In this example we had 13 crystals of three elements and wanted to find one with a degree of spin polarisation near the Fermi level of 100 %, within 3 %. We calculated the degree of spin polarisation near the Fermi level with revPBE in SIESTA 5.4.2, one candidate at a time. Before starting, we collected the mean nearest-neighbour distance of every candidate from earlier calculations, as shown in the following table.

```json
[
  {"candidate": "Co4Si3Ge", "structure": "Pm", "mean nearest-neighbour distance (Å)": 2.3123},
  {"candidate": "NbVO4", "structure": "Cmmm", "mean nearest-neighbour distance (Å)": 2.0101},
  {"candidate": "VWO4", "structure": "Cmmm", "mean nearest-neighbour distance (Å)": 1.9767},
  {"candidate": "TaVO4", "structure": "Cmmm", "mean nearest-neighbour distance (Å)": 2.0051},
  {"candidate": "HfAl2Co3", "structure": "P6/mmm", "mean nearest-neighbour distance (Å)": 2.4724},
  {"candidate": "TaCrC2", "structure": "P4/mmm", "mean nearest-neighbour distance (Å)": 2.1786},
  {"candidate": "HfCo3P2", "structure": "P6/mmm", "mean nearest-neighbour distance (Å)": 2.3669},
  {"candidate": "Mn3AlC", "structure": "Pm-3m", "mean nearest-neighbour distance (Å)": 2.0751},
  {"candidate": "Hf2TiMo", "structure": "Heusler", "mean nearest-neighbour distance (Å)": 2.9385},
  {"candidate": "InNi6Sn", "structure": "P4/mmm", "mean nearest-neighbour distance (Å)": 2.6645},
  {"candidate": "NbCr3N4", "structure": "P4/mmm", "mean nearest-neighbour distance (Å)": 2.0859},
  {"candidate": "TiTaO4", "structure": "Cmmm", "mean nearest-neighbour distance (Å)": 2.0211},
  {"candidate": "CuSnF6", "structure": "R-3", "mean nearest-neighbour distance (Å)": 2.0486}
]
```

Our choice was guided by earlier results for crystals of three elements. In those, a larger mean nearest-neighbour distance had mostly come with a lower degree of spin polarisation near the Fermi level.

1. Our first calculation was for Mn3AlC, which gave 36 %.
2. The last value was too low, so we looked for a smaller mean nearest-neighbour distance. With 2.0051 Å, TaVO4 fit, and it gave 99 %.

Its result fell within the tolerance of the target, and we ended the search after two runs.